The question is at which strain along [0001] under uniaxial stress the maximum zone-centre phonon frequency without LO shift of GeC (P6_3mc) reaches 802.26 cm⁻¹, within 4.00 cm⁻¹. This can be answered with calculations using PBEsol in the unnamed code. Only the following settings can be run: -4.5, -3, -1.5 and 0 %.

A first run at −1.5 % comes out at 790.17 cm⁻¹. Too low so far. To see which way the value moves, a second run at 0 % is needed, and it gives 768.85 cm⁻¹. Fitting a straight line to the last two runs gives roughly −2.4 %. Taking the nearest available setting, −3 %, the result is 810.09 cm⁻¹. No setting hits the target. The target of 802.26 cm⁻¹ lies between the results for −3 % and −1.5 %, which are neighbouring settings, but neither result is within tolerance. The closest is −3 %, with 810.09 cm⁻¹. A straight line between the two results reaches the target at about −2.4 %.